# Biaxial strain in the (001) plane required for a target minimum direct gap in ZrHfSiGeO8 (I-4)

At which biaxial strain in the (001) plane does the minimum direct gap of ZrHfSiGeO8 (I-4) come to 4.424 eV, within 0.020 eV? Calculations with PBE in the unnamed code answer this. Runs are possible at -1.6, -0.8, 0, +0.8 and +1.6 % and at no other setting.

Starting at +0.8 %, the calculation gives 4.074 eV. The result is too low. To see which way to move, a second run is made at 0 %, giving 4.197 eV. A linear estimate from the last two runs puts the target at about -1.48 %. We run the nearest available setting, -1.6 %, and get 4.423 eV. With this result inside the tolerance, the search for 4.424 eV is complete after three runs.